I want the mean nearest-neighbour distance of Ti4CN (Cmmm) to come to 2.0684 Å, within 0.0010 Å, and I search for the thickness of a film with (100) faces that achieves this with PET-MAD-S 1.6 calculations in UPET. Keep in mind that the calculations cover just 3.5, 7.1, 10.6 and 14.1 Å. Values in between were not computed.

I begin with 14.1 Å, which yields 2.0725 Å.

My first run already used a setting at one end of the range, and its value came out too high. That leaves only settings on one side, so I try 7.1 Å next. It gives 2.0571 Å.

The runs at 7.1 Å and 14.1 Å lie on either side of the target. I pick 10.6 Å between them and get 2.0677 Å.

The result lies within the tolerance, so I am done after three runs.